At which biaxial strain in the (0001) plane does the volume per atom of CaHgSO (P6_3mc) reach 20.93 Å³, within 0.04 Å³? Answered by SevenNet-0 calculations in SevenNet. Choice of setting is restricted to -1.6, -0.8, 0, +0.8 and +1.6 %.

Run 1, at -0.8 %, gives 20.33 Å³. Value too low. Because stretching a crystal usually gives it more volume, the search moves to +0.8 %. Result: 20.73 Å³. A straight line through the last two runs reaches the target near +1.60 %. The nearest available setting is +1.6 %, which gives 20.93 Å³. This lies within tolerance. No further runs are needed.